The mean nearest-neighbour distance of crystals that contain zinc and how to select by it

We want to find, among 10 crystals that contain zinc, a crystal with a mean nearest-neighbour distance of 2.6041 Å, allowing 0.0200 Å either way. The mean nearest-neighbour distance is calculated one candidate after another with SevenNet-0 in SevenNet. Before any calculation, the mean atomic mass of all candidates is known. It is listed below.

\begin{tabular}{lrr}
\hline
candidate & structure & mean atomic mass (u) \\
\hline
LiYZn4Ge4 & P4mm & 65 \\
MgZn2O3 & Pmm2 & 34 \\
ZnAl2SiO6 & P4/mmm & 24 \\
Mg3ZnO4 & P2/m & 25 \\
MgZn2Se3 & Pmm2 & 65 \\
K2ZrZnSe4 & F-43m & 69 \\
Mg2ZnCuO4 & P-6m2 & 30 \\
ZnCd3Se2S2 & Pm & 78 \\
MgZnGaAgS4 & I-4 & 49 \\
KMg3ZnAsO3 & Amm2 & 33 \\
\hline
\end{tabular}

For crystals that contain zinc, earlier results indicate that mean atomic mass and mean nearest-neighbour distance mostly rise together: those with a higher mean atomic mass tend to have a larger mean nearest-neighbour distance. We let this steer the search.

We start with Mg2ZnCuO4, for which the calculation gives 2.0428 Å. We are below the target and therefore move to a higher mean atomic mass. For LiYZn4Ge4, at 65 u, we find 2.6073 Å. The result meets the condition, so this is the crystal sought, found after two runs.